### The transverse speed of sound of crystals of space group P31m and the search for a target value

I wanted to find out which of 10 crystals of space group P31m had a transverse speed of sound of 3.924 km/s, within 0.200 km/s. The candidates were calculated one at a time with PET-MAD-S 1.6 in UPET. Earlier calculations had given the mean nearest-neighbour distance for each candidate, as shown in the following table.

```
candidate,mean nearest-neighbour distance (Å)
Ga5SbAs6,2.4895
Al3Ga2InP6,2.3799
Al6SbAs3P2,2.4364
InB5N6,1.6186
Ga6SbAs5,2.4719
ScAl2In3N6,1.9874
Ga6AsN5,1.9947
Al2GaB3N6,1.6473
GaIn2Cu3Se3S3,2.3695
Zr3Hf3CN5,2.2756
```

For crystals of space group P31m, earlier results had shown that a larger mean nearest-neighbour distance mostly went with a lower transverse speed of sound. The next candidate was chosen with this in mind.

1. The first candidate was Al2GaB3N6, with a calculated transverse speed of sound of 5.950 km/s.
2. To bring the value down, a candidate with a larger mean nearest-neighbour distance was needed. The choice was Ga6AsN5, at 1.9947 Å, and its result was 3.830 km/s.

This matched the target of 3.924 km/s, and the search was stopped.